**Which of the lead-doped crystals has the wanted substitution energy**

I search 13 lead-doped crystals for a substitution energy of 1.5 eV, allowing 0.1 eV. One candidate at a time, I compute the substitution energy with PBEsol in VASP. For each candidate I already know the change in volume per atom from earlier calculations:

| candidate | crystal structure | defect | change in volume (%) |
|---|---|---|---|
| Ga2InBi2Sb | P3m1 | Pb-doped, cell of 24 atoms | 3.0 |
| KNa3Al2In2 | P-4m2 | Pb-doped, cell of 32 atoms | 1.0 |
| Nb3Bi | Pm-3n | Pb-doped, cell of 32 atoms | 0.0 |
| GaInSbP | P3m1 | Pb-doped, cell of 36 atoms | 1.1 |
| GaInTe2 | R-3m | Pb-doped, cell of 28 atoms | 1.3 |
| K2NaGaAs2 | C2/c | Pb-doped, cell of 24 atoms | 3.8 |
| AlMoB | Cmcm | Pb-doped, cell of 30 atoms | 2.7 |
| InN | rock salt | Pb-doped, cell of 32 atoms | 1.8 |
| Li5In4 | P-3m1 | Pb-doped, cell of 36 atoms | 1.0 |
| Al4Ga2AsP5 | Cm | Pb-doped, cell of 36 atoms | 2.1 |
| LaInPd2 | P6_3/mmc | Pb-doped, cell of 32 atoms | 0.4 |
| Li2CdSiGe2 | R3m | Pb-doped, cell of 24 atoms | 5.5 |
| Hf2Ti6CN7 | I4/mmm | Pb-doped, cell of 32 atoms | 4.4 |

I choose using a trend from earlier results for lead-doped crystals: where the change in volume per atom is larger, the substitution energy is mostly higher as well.

For Pb-doped GaInTe2, my first candidate, I obtain 0.2 eV. The result is below the target. Next I try Pb-doped AlMoB, whose change in volume per atom is larger (2.7 %), and obtain 3.2 eV. I draw a straight line through the last two results. It meets the target at a change in volume per atom near 1.9 %, so I take Pb-doped InN, with 1.8 %, and get 1.7 eV. Answer: no match found. Going by the results so far and the rule I followed, the change in volume per atom of the wanted crystal should lie between 1.3 % and 1.8 %. No untried candidate falls in this interval. The nearest value came from Pb-doped InN, with 1.7 eV.